The question was which of 11 films that contain sulfur has an ionisation energy of 5.970 eV, within 0.050 eV. The ionisation energy was calculated with PBE+D3(BJ) in SIESTA 5.4.2, for one candidate at a time. The calculations were done on structures that had previously been relaxed with PBE. Earlier calculations have already provided the band gap of every candidate. These values are listed here:

| candidate | crystal structure | film | band gap (eV) |
|---|---|---|---|
| CuAgS(010) | Cmcm | 10.3 Å | 0.6 |
| Zn3CdS4(11-20) | P3m1 | 7.8 Å | 2.6 |
| Mg2ZnTe2S(11-20) | P3m1 | 4.3 Å | 2.7 |
| Rb2S3(100) | Cmc2_1 | 11.3 Å | 1.4 |
| GaInS3(010) | Cm | 7.7 Å | 2.0 |
| Ga2TeS2(100) | I4_1md | 7.2 Å | 2.0 |
| Zn4CdTeS4(11-20) | R3m | 4.0 Å | 2.9 |
| Cd5Se2S3(11-20) | R3m | 6.4 Å | 1.8 |
| ZnS(11-20) | R3m | 7.7 Å | 2.9 |
| Zn2SeS(11-20) | P3m1 | 3.9 Å | 3.4 |
| Ga2S3(010) | Cc | 9.8 Å | 1.9 |

In the search, use was made of earlier results for films that contain sulfur, which show that a higher ionisation energy is mostly found together with a larger band gap.

The first calculation was done for Mg2ZnTe2S(11-20) and gave an ionisation energy of 5.726 eV.

To bring the result up, Zn4CdTeS4(11-20) was taken next, as its band gap of 2.9 eV is larger. It gave 5.993 eV.

The target of 5.970 eV is met within the tolerance, so this crystal is the one that was sought.